### Finding the biaxial strain in the (0001) plane for a set band gap in MgZn3S4 (P3m1)

The task is to find the biaxial strain in the (0001) plane that brings the band gap of MgZn3S4 (P3m1) to 2.221 eV, within 0.010 eV. Each run uses PBEsol+D3(BJ) in Quantum ESPRESSO. The crystal structures come from an earlier relaxation with a different method, PBEsol. Only the settings 0, +1, +2 and +3 % are available for this search.

The search begins at 0 %, which yields 2.251 eV. The first result, from a setting at the end of the range, lies above the target. The remaining settings all lie on one side, and the search picks +2 % from them. This run returns 2.152 eV. By a linear estimate from the last two runs, the target lies at about +0.6 %. At the nearest setting, +1 %, the result is 2.225 eV. This lies within the tolerance, so the search stops here.